The hunt for a set net spin moment per atom among films with (010) faces

Among 13 films with (010) faces, the aim is one with a net spin moment per atom of 0.58 μB, give or take 0.06 μB. The net spin moment per atom is calculated with PBEsol in VASP for one candidate after another.

For every candidate, the density of states near the Fermi level is known from previous calculations:

```json
[
  {"candidate": "TaCrN2(010)", "crystal structure": "Cm", "film": "6.2 Å", "DOS within 0.2 eV of the Fermi level (states/eV per atom)": 0.57},
  {"candidate": "MnFeP2(010)", "crystal structure": "Pmn2_1", "film": "10.4 Å", "DOS within 0.2 eV of the Fermi level (states/eV per atom)": 0.82},
  {"candidate": "SrFeCuO3(010)", "crystal structure": "Amm2", "film": "5.9 Å", "DOS within 0.2 eV of the Fermi level (states/eV per atom)": 0.42},
  {"candidate": "FeCoNi(010)", "crystal structure": "Imm2", "film": "7.0 Å", "DOS within 0.2 eV of the Fermi level (states/eV per atom)": 1.20},
  {"candidate": "VWSi3Ge(010)", "crystal structure": "Amm2", "film": "6.8 Å", "DOS within 0.2 eV of the Fermi level (states/eV per atom)": 0.79},
  {"candidate": "Zr2VCN2(010)", "crystal structure": "Imm2", "film": "6.7 Å", "DOS within 0.2 eV of the Fermi level (states/eV per atom)": 0.32},
  {"candidate": "FeNiB2(010)", "crystal structure": "Amm2", "film": "5.7 Å", "DOS within 0.2 eV of the Fermi level (states/eV per atom)": 0.53},
  {"candidate": "Fe5CoNi2(010)", "crystal structure": "Cmm2", "film": "7.7 Å", "DOS within 0.2 eV of the Fermi level (states/eV per atom)": 1.04},
  {"candidate": "FeB(010)", "crystal structure": "Pnma", "film": "8.8 Å", "DOS within 0.2 eV of the Fermi level (states/eV per atom)": 0.88},
  {"candidate": "CoCuAg2(010)", "crystal structure": "C2/m", "film": "6.7 Å", "DOS within 0.2 eV of the Fermi level (states/eV per atom)": 0.83},
  {"candidate": "NaMnH4(010)", "crystal structure": "Cmmm", "film": "6.8 Å", "DOS within 0.2 eV of the Fermi level (states/eV per atom)": 0.21},
  {"candidate": "FeNiF4(010)", "crystal structure": "Cmmm", "film": "6.7 Å", "DOS within 0.2 eV of the Fermi level (states/eV per atom)": 0.92},
  {"candidate": "Mn2AsP(010)", "crystal structure": "Pmc2_1", "film": "17.7 Å", "DOS within 0.2 eV of the Fermi level (states/eV per atom)": 0.60}
]
```

Guided by earlier results for films with (010) faces, the search relies on the finding that those with a higher density of states near the Fermi level mostly show a larger net spin moment per atom. First up is VWSi3Ge(010), with a result of 0.15 μB. To bring the value up, a crystal with a higher density of states near the Fermi level is chosen: Fe5CoNi2(010), at 1.04 states/eV per atom. It gives 2.00 μB. By a linear estimate from the last two results, the target lies near a density of states near the Fermi level of 0.85 states/eV per atom. The closest remaining candidate is CoCuAg2(010), at 0.83 states/eV per atom, which yields 0.43 μB. Below the target, then. Next in line is FeNiF4(010), chosen for its higher density of states near the Fermi level of 0.92 states/eV per atom, and it gives 1.00 μB. Above the target, then. Next in line is FeB(010), chosen for its lower density of states near the Fermi level of 0.88 states/eV per atom, and it gives 0.59 μB. This crystal fits, and the search ends here.